Question: at what shear strain ε_xy is the shortest interatomic distance of ScAl3 (Cu3Au type) equal to 2.848 Å, within 0.003 Å? Method: PBE calculations with the unnamed plane-wave code. The choice is limited to 0, +0.33, +0.67, +1, +1.33, +1.67 and +2 %, the only settings at which runs can be made.

A first run at 0 % gives 2.904 Å. The first result, taken at an end of the range, was too high. That leaves settings on one side only, so we go on with +0.67 %, which yields 2.884 Å. From the last two runs, a linear estimate puts the target at about +1.88 %. At +2 %, the nearest available setting, the result is 2.846 Å. The result is within the tolerance, so no more runs are needed. The search took three runs.

The following table summarises each run in the order of calculation.

```
strain (%)  shortest distance (Å)
0                           2.904
0.67                        2.884
2                           2.846
```